Among 16 crystals that contain iron, one with a Debye temperature within 10 K of 339 K is sought. Calculations are performed with PBEsol in the unnamed code for a single candidate at a time. Earlier calculations provide the volume per atom for every candidate, as given in the following table.

```
candidate              volume per atom (Å³)
Fe2Si3Ge (I4mm)                      12.607
Mn4FeCo3 (P4/mmm)                    10.979
Fe2TeSO8F2 (C2)                      12.914
Ba2Fe2H2Se2O (I4/mmm)                17.968
MnFe2Ge (Heusler)                    11.058
FePI (Pmn2_1)                        17.360
FeCu3Se4 (P-43m)                     20.003
FeTeO4F (C2/c)                       14.184
Fe2Ni5Pd (I4/mmm)                    11.245
Fe3Co5 (I4/mmm)                      10.739
InFeCo2 (Heusler)                    12.732
Ca2TiFeO6 (P4/mmm)                   10.813
Fe3Ni (Cu3Au type)                   10.511
V2CrFe (Heusler)                     11.548
Sc2Al4FeGe2 (I4/mmm)                 16.692
TaFeRu2 (Heusler)                    14.216
```

Since earlier results for crystals that contain iron show a lower Debye temperature mostly where the volume per atom is larger, the candidates are chosen with this in view. For InFeCo2, the first candidate, the Debye temperature comes out as 390 K. This is too high, so a crystal with a larger volume per atom is taken next. The choice is FeTeO4F, with a volume per atom of 14.184 Å³, and it gives 335 K. Accordingly, this is the crystal sought, and the search is concluded.